# Finding the strain along [100] under uniaxial stress that gives MgZn7Te8 (Pm) a chosen minimum direct gap

At which strain along [100] under uniaxial stress does the minimum direct gap of MgZn7Te8 (Pm) reach 1.212 eV, within 0.005 eV? Calculations with PBEsol in GPAW answer this. Calculations are available only at 0, +0.8, +1.6 and +2.4 %.

A first run at +0.8 % yields 1.250 eV. Too high, but a single run gives no direction. A second run at 0 % gives 1.283 eV. A straight line through the last two runs reaches the target at about +1.72 %. The nearest available setting, +1.6 %, gives 1.214 eV. That is close enough to 1.212 eV. The search needed three runs in all.

The complete set of runs, in chronological order, is given in the table.

```
strain (%)  minimum direct gap (eV)
0.8                           1.250
0                             1.283
1.6                           1.214
```